**Uniaxial stress of GaN (wurtzite) as a function of strain along [1-100] under uniaxial stress**

At what strain along [1-100] under uniaxial stress does GaN (wurtzite) have a uniaxial stress of 7.6 GPa, within 0.8 GPa? Calculations with PBE in VASP 6.6.1 answer this. Calculations are available only at the following settings: -3, -1.5, +1.5 and +3 %.

The search begins at -1.5 %, with a result of -4.2 GPa. Given that more stretching needs more tensile stress, and that the present result is too low, the search continues with +3 %. The value there is 8.2 GPa. That result meets the target of 7.6 GPa within the tolerance, so no further runs are needed. Interpolation between the runs places an exact 7.6 GPa at roughly +2.78 %.